Goal: among 11 crystals of space group P4/mmm, one with a Young's modulus of 90.75 GPa, within 9.00 GPa. I run PET-MAD-S 1.6 in UPET on the candidates one after the other.

Here is the mean nearest-neighbour distance of each candidate, as known from earlier work:

```
candidate   mean nearest-neighbour distance (Å)
Li3TlTe2Se                               2.8716
LaSc2S4I                                 2.6169
Pt5Rh                                    2.7484
TaNb2Mo3                                 2.7937
BaSrLi2H6                                2.0899
Pb2SeS                                   3.0424
K2TaBiO6                                 2.1818
Ta3Nb                                    2.8699
CdSnTeS                                  2.8842
YScN2                                    2.3552
AgInTe2                                  2.9955
```

For crystals of space group P4/mmm, earlier results suggest that when the mean nearest-neighbour distance is larger, the Young's modulus is mostly lower. That guides my next pick.

First run: Pb2SeS, with a Young's modulus of 64.55 GPa. Below target. Next candidate: AgInTe2, mean nearest-neighbour distance 2.9955 Å, which is smaller. It gives 63.32 GPa. I expected AgInTe2 to come closer, but it moved away. The mean nearest-neighbour distance does not tell the whole story. To bring the value up I chose CdSnTeS, whose mean nearest-neighbour distance of 2.8842 Å is smaller. Its result is 69.10 GPa. The last two results point, along a straight line, to a mean nearest-neighbour distance near 2.4673 Å. I ran YScN2, whose mean nearest-neighbour distance is 2.3552 Å, and got 318.24 GPa. A straight line through the last two results puts the target at a mean nearest-neighbour distance of about 2.8382 Å. Among those left, Ta3Nb comes nearest (2.8699 Å), and it gives 81.90 GPa. Good enough: this crystal meets the target, and it took five runs.